Phosphorus-doped crystals with a prescribed change in volume per atom

Search among 9 phosphorus-doped crystals for a change in volume per atom of 7.65 %, within 0.20 %. Each candidate is calculated separately with PBE, using VASP 6.6.1. For each candidate, the distance to the site's neighbours is already available from previous calculations:

| candidate | crystal structure | defect | mean distance to neighbours (Å) |
|---|---|---|---|
| HfTi4N5 | C2/m | P-doped, cell of 30 atoms | 2.374 |
| BaTiH2Se2 | Pmm2 | P-doped, cell of 24 atoms | 2.696 |
| MgZn3O4 | Pmm2 | P-doped, cell of 32 atoms | 2.321 |
| Ir3WO8 | Cmmm | P-doped, cell of 24 atoms | 2.124 |
| Si5Ge | P2/m | P-doped, cell of 24 atoms | 2.378 |
| LiO | P6_3/mmc | P-doped, cell of 32 atoms | 1.686 |
| Ta3Al3N8 | R-3m | P-doped, cell of 28 atoms | 2.315 |
| Cu2Sb | P4/nmm | P-doped, cell of 24 atoms | 2.614 |
| NiN2O6 | Pa-3 | P-doped, cell of 36 atoms | 1.486 |

Among phosphorus-doped crystals, a larger distance to the site's neighbours has mostly gone with a smaller change in volume per atom in earlier results. The search uses this as a guide.

P-doped MgZn3O4 is calculated first and gives 3.92 %. Too low. Next is a crystal with a smaller distance to the site's neighbours, namely P-doped Ir3WO8 (2.124 Å), which gives 4.03 %. Since the value is below the target, we move to a smaller distance to the site's neighbours and take P-doped LiO, whose distance to the site's neighbours is 1.686 Å. The result is 7.75 %. The tolerance is met, and the search ends with this crystal.